### Search over biaxial strain in the (0001) plane for a target volume per atom in WSe2 (P6_3/mmc)

The aim is to find the biaxial strain in the (0001) plane for which WSe2 (P6_3/mmc) has a volume per atom of 18.5 Å³, with a tolerance of 0.1 Å³. Each run is a calculation with GFN1-xTB in tblite 0.8.0. Results can be looked up for the settings -3, -2, -1 and 0 %, but not for any intermediate setting.

The first run, at 0 %, gives 18.9 Å³. At this point the result is too high. It is known that stretching a crystal usually gives it more volume. The search therefore continues with -2 %, and the value becomes 18.2 Å³. A straight line through the last two runs reaches the target at about -1.1 %. The nearest setting available is -1 %, which gives 18.5 Å³. With this result the target of 18.5 Å³ is met, and the search ends.